Locating a target band gap for ZnSiN2 (Pna2_1) by scanning the biaxial strain in the (010) plane

The target is a band gap of 5.054 eV (within 0.020 eV) for ZnSiN2 (Pna2_1). Calculations with GLLB-SC in GPAW 26.7.0 locate the required biaxial strain in the (010) plane. The structures used here come from relaxations with PBE. Runs are available at -2, -1, 0, +1 and +2 % and at no intermediate values.

A first calculation at 0 % returns 4.975 eV.

This is too low, and one run does not indicate the direction, so a second run at -2 % follows. It gives 5.120 eV.

The linear estimate from the last two runs is about -1.1 %. At -1 %, nearest to it, the result is 5.061 eV.

Since this matches the target of 5.054 eV within the tolerance, no further runs are needed.

In order of execution, the calculations discussed above are as follows.

| strain (%) | band gap (eV) |
|---|---|
| 0 | 4.975 |
| -2 | 5.120 |
| -1 | 5.061 |